The task is to find, among 11 crystals of space group P-4m2, a crystal whose elastic constant C12 is 27 GPa, with a tolerance of 1 GPa. Each candidate is calculated in turn using r2SCAN in VASP 6.6.1.

The following table shows the formation energy of the candidates, as found in earlier calculations.

```
candidate    formation energy (eV/atom)
GaAlAs2                          -0.541
AlInB2N4                         -0.617
Ge3Sn                             0.048
CuInS2                           -0.647
Al3CuAs2Se2                      -0.686
CdHgS2                           -0.492
Hg4Te3Se                         -0.195
In2AsP                           -0.377
MgHgS2                           -0.918
In2BiP                           -0.139
SiSn3                             0.112
```

The choice is guided by earlier results for crystals of space group P-4m2, in which those with a higher formation energy mostly have a lower elastic constant C12.

First, CdHgS2 is calculated, giving 38 GPa. As the result lies above the target, the next choice is Hg4Te3Se, with a higher formation energy of -0.195 eV/atom. It gives 25 GPa. Since the value falls short of the target, the next candidate should have a lower formation energy. This is In2AsP, at -0.377 eV/atom, which yields 27 GPa. The result fits the target, so this is the crystal in question. In all, three runs were made.